## Search among crystals of space group P6_222 for a given band gap

Aim: to find which of 8 crystals of space group P6_222 has a band gap of 5.47 eV, within 0.10 eV. The band gap is calculated with LDA in GPAW, one candidate at a time. Structural relaxation preceded these calculations and was done with r2SCAN. Known mean atomic mass of the candidates:

| candidate | mean atomic mass (u) |
|---|---|
| NbSi2 | 49.69 |
| GeO2 | 34.88 |
| NbGe2 | 79.39 |
| SnO2 | 50.24 |
| TaGe2 | 108.74 |
| SiO2 | 20.03 |
| SiSe2 | 62.01 |
| CrSi2 | 36.06 |

For crystals of space group P6_222, previous results show that the band gap is mostly smaller where the mean atomic mass is higher. The next candidate is chosen with this in mind. The search starts with NbSi2, which gives 0.00 eV. This is too low, so a crystal with a lower mean atomic mass is taken next: SiO2, with 20.03 u. It gives 5.47 eV. The result matches the target of 5.47 eV, so this crystal is the one looked for, found after two runs.